# Finding the biaxial strain in the (001) plane that gives AlCoRuSn (P4mm) a target density

The target here is a density of 8.90 g/cm³ for AlCoRuSn (P4mm), accepted within 0.02 g/cm³. Runs at different values of the biaxial strain in the (001) plane are calculated with PBE in GPAW until one meets it. Runs are available only at the following settings: -2, -1, 0, +1 and +2 %.

A first run is made at 0 %. It gives 8.80 g/cm³.

Because stretching a crystal usually lowers its density, and the value so far is too low, the workflow moves to -1 %. This run gives 8.91 g/cm³. This result is within the tolerance, so the search ends here.